Which of 13 crystals of space group Amm2 has a mean nearest-neighbour distance of 2.752 Å, within 0.020 Å? To find out, the mean nearest-neighbour distance was calculated for one candidate after another with PET-OMAD-S in UPET 0.3.1.

The following table lists the known mean atomic mass of each candidate.

| candidate | mean atomic mass (u) |
|---|---|
| La2CdSi | 104.58 |
| Au4SiPbP4 | 114.71 |
| Al2Ga2P3N | 37.54 |
| Al2In2SbAs3 | 78.77 |
| Hg4TeSe2S | 140.00 |
| Al2In2SbP3 | 62.29 |
| TaAlCu | 90.49 |
| ZrSnPb2O6 | 72.03 |
| TiNb5AlRu7 | 89.06 |
| AgAu2Pt3 | 181.17 |
| TaNb4VN6 | 57.30 |
| Cs2HgGeCl6 | 75.17 |
| In4SiPbP4 | 81.85 |

The choice of candidates was guided by earlier results for crystals of space group Amm2, in which a higher mean atomic mass is mostly accompanied by a larger mean nearest-neighbour distance.

The first candidate is ZrSnPb2O6, and its mean nearest-neighbour distance comes out as 2.135 Å. Since the result is too low, I moved to Hg4TeSe2S, whose mean atomic mass is higher at 140.00 u, and this gives 2.618 Å. The value is below the target, so the next candidate has a higher mean atomic mass. This is AgAu2Pt3 (181.17 u), which gives 2.762 Å. The result is within the tolerance of the target, which means this is the crystal being looked for. The search took three runs.